Calculations with optB88-vdW in CP2K are used to find the biaxial strain in the (001) plane at which the volume per atom of IrRuSiGe (P4mm) comes to 14.285 Å³, within 0.010 Å³. The available runs cover -1, -0.5, 0, +0.5 and +1 % and nothing in between.

The search opens at 0 %, where the result is 14.148 Å³. It is known that stretching a crystal usually gives it more volume. With the current value too low, the search moves to +0.5 % and obtains 14.221 Å³. Drawing a straight line through the last two points puts the target near +0.94 %. The closest setting we can use is +1 %, and it yields 14.286 Å³. The run at +1 % gives 14.286 Å³, close enough to 14.285 Å³, and the search ends after three runs.